## Screening of crystals of three elements for a wanted volume per atom

Calculations with LDA in VASP are made for one candidate at a time, to find which of 15 crystals of three elements has a volume per atom of 11.68 Å³ within 0.80 Å³.

Values of the mean atomic mass are known for all candidates and are summarised below.

```
candidate  structure  mean atomic mass (u)
CoPtIr          P3m1                   149
ZrCuGe2       P4/nmm                    75
TiGeO4          Cmmm                    31
SrAu2S4       I4_1/a                    87
MnBiO4          Cmcm                    55
In2Ge2O7        C2/m                    44
Ag5PdSn2        Pmm2                   110
FePb2I6        Fm-3m                   137
Ge2SiN4       P2_1/m                    33
ZnHgS2          P3m1                    83
NiPdSn        I4/mmm                    95
SiSnPb3          R3m                   154
PdPTe             Cm                    88
Al2SbAs       Pmn2_1                    63
VMoN2         P4/mmm                    44
```

It is known from earlier results for crystals of three elements that the volume per atom is mostly larger when the mean atomic mass is higher. The search is directed accordingly.

A volume per atom of 34.17 Å³ is obtained for the first candidate, SiSnPb3. As the value is too high, Ge2SiN4 is calculated next, its mean atomic mass being lower at 33 u. The result is 11.50 Å³. With this result, the search is concluded. This crystal meets the target.